A target volume per atom among crystals of space group P2_1/m

We have 8 crystals of space group P2_1/m and want the one whose volume per atom is 24.05 Å³, give or take 0.30 Å³. Using rev-vdW-DF2 in Quantum ESPRESSO 7.5, we compute the volume per atom candidate by candidate. Each candidate's mean atomic mass is known in advance, and the table lists it.

| candidate | mean atomic mass (u) |
|---|---|
| Ge2SeS | 64 |
| TlGeF3 | 67 |
| H6C6Br3N | 21 |
| TiMoTeSe3 | 85 |
| Sn2SeS3 | 69 |
| GeSnSeS | 76 |
| Mo2Te3Se | 109 |
| Pb3SO6 | 75 |

For crystals of space group P2_1/m, earlier results suggest a simple rule: a higher mean atomic mass mostly means a larger volume per atom. We follow it here.

First up is Ge2SeS, with a volume per atom of 22.17 Å³. The value is too low. Going to a higher mean atomic mass, the next candidate is GeSnSeS at 76 u, giving 24.19 Å³. That is within the tolerance, so the search is over.